## Tuning the lattice parameter c of Al2GaAs3 (Imm2) through the pressure

At which pressure does Al2GaAs3 (Imm2) reach a lattice parameter c of 5.5183 Å, within 0.0070 Å? This is answered with GFN1-xTB calculations in tblite 0.8.0. Only the settings 0, 1.5, 3, 4.5 and 6 GPa are available for calculation.

Run 1 is at 1.5 GPa and gives 5.5921 Å. The search has so far given a value that is too high. We used the fact that pressure usually shortens the lattice parameters to choose the next setting. That setting is 4.5 GPa. The result is 5.5205 Å. The target is met within the tolerance. The search ends with this run.